### Tuning the minimum direct gap of TaVO5 (C2/m) by biaxial strain in the (001) plane

The question is at which biaxial strain in the (001) plane the minimum direct gap of TaVO5 (C2/m) equals 1.57 eV, to within 0.01 eV. It is answered by PBE calculations carried out in GPAW. Runs are available only at the following settings: -1, 0, +1 and +2 %.

Starting at 0 %, the result is 1.65 eV. Since the value exceeds the target and a single point gives no slope, a run at +1 % follows. Result: 1.60 eV. A straight line through the last two runs reaches the target at about +1.6 %. The nearest available setting is +2 %, which gives 1.55 eV. No available setting meets the tolerance. The target of 1.57 eV falls between the results for +1 % and +2 %, which are adjacent settings. Closest result: 1.55 eV, with +2 %. A straight line between the two results gives the target at approximately +1.6 %.